**Screening crystals of space group R-3c for a given minimum direct gap**

Using PBE in ABINIT 10.8.3, we calculate the minimum direct gap of 8 crystals of space group R-3c one by one until a value of 4.12 eV, within 0.10 eV, is found. Prior to these calculations, the structures were relaxed with PBEsol. The candidates and their known mean atomic mass are as follows.

\begin{tabular}{lr}
\hline
candidate & mean atomic mass (u) \\
\hline
Ga2O3 & 37.5 \\
Ba4HfO6 & 74.9 \\
Al2O3 & 20.4 \\
ZnSiO3 & 28.3 \\
TeO3 & 43.9 \\
ZnCO3 & 25.1 \\
CaCO3 & 20.0 \\
LiNbO3 & 29.6 \\
\hline
\end{tabular}

Among crystals of space group R-3c, a higher mean atomic mass mostly goes with a smaller minimum direct gap, according to earlier results. The search uses this trend.

LiNbO3 is calculated first and gives a minimum direct gap of 2.69 eV. Being below the target, the result calls for a lower mean atomic mass. The next candidate, CaCO3 at 20.0 u, gives 5.15 eV. Linear estimation from the last two results points to a mean atomic mass of about 24.0 u. We take ZnCO3, whose mean atomic mass of 25.1 u is the closest available, and obtain 4.74 eV. Drawing a straight line through the last two points gives a mean atomic mass of about 32.8 u for the target. ZnSiO3, with 28.3 u, is the nearest of those left and gives 2.88 eV. No untried candidate has a mean atomic mass in the interval from 25.1 u to 28.3 u, which is where the results and the search rule locate the wanted crystal. The search therefore stops here. The nearest result was that of ZnCO3, 4.74 eV.